Using PET-OMAD-S in UPET, we calculate the volume per atom of one candidate after another from 14 crystals that contain gallium until one comes within 0.700 Å³ of 23.357 Å³. As a guide, the table below shows the mean atomic mass of each candidate, known beforehand.

```
candidate  structure  mean atomic mass (u)
Ga3BiSbP        P3m1                 95.15
GaInTeSe        Fmmm                 97.78
GaB12C2         R-3m                 14.90
Ga3In2As5        R3m                 81.34
AlGa2BN4          Cm                 29.16
Ga2AsP            Cm                 61.34
Ga4Sb2AsP        R3m                 78.54
MgGaP2C2        Pmm2                 30.00
ScAl2GaN4       P4mm                 28.08
Ga3InAs3P       Pmm2                 72.47
AlGa2As2P         Cm                 57.87
AlGaAsN         Pmm2                 46.41
Li2GaRh        F-43m                 46.63
GaBSbN          P3m1                 54.08
```

Earlier results for crystals that contain gallium show that those with a higher mean atomic mass mostly have a larger volume per atom. This guides the choice of the next candidate. The first candidate is Ga3In2As5, whose volume per atom comes out as 24.942 Å³. As the result lies above the target, the next choice is Ga3InAs3P, with a lower mean atomic mass of 72.47 u. It gives 23.346 Å³. This crystal meets the requirement, and the search is complete.